# Selecting among crystals of three elements by maximum zone-centre phonon frequency without LO shift

Calculations with PBEsol in VASP 6.6.1 determine the maximum zone-centre phonon frequency without LO shift of 13 crystals of three elements, one at a time, until one comes to 735 cm⁻¹, within 30 cm⁻¹.

The table lists the bulk modulus of each candidate from earlier calculations.

```
candidate  structure  bulk modulus (GPa)
Ti5VC6          C2/m                 276
MgSiO3          R-3c                 108
LiNbO3          C2/m                  82
TlCu2Se2      I4/mmm                  46
V2CrFe        P4/mmm                 244
SiGeO4         F-43m                 132
Zn3CdS4           Cm                  72
Cd4SeS3        P-43m                  59
GaInBi2         P3m1                  38
Al4AsN3        P-43m                 147
Mg4GeSn       P4/mmm                  48
CdHgS2         P-4m2                  61
In3Br2Cl       P-6m2                  18
```

Earlier results for crystals of three elements show that those with a higher bulk modulus mostly have a higher maximum zone-centre phonon frequency without LO shift. This trend guided the choice of candidates. First, MgSiO3 is calculated: 1043 cm⁻¹. Too high, so the search moves to a lower bulk modulus. GaInBi2, with 38 GPa, gives 174 cm⁻¹. A straight line through the last two points suggests a bulk modulus of about 83 GPa, so LiNbO3, with 82 GPa, is next. It gives 750 cm⁻¹. The crystal matches the target of 735 cm⁻¹. The search ends after three runs.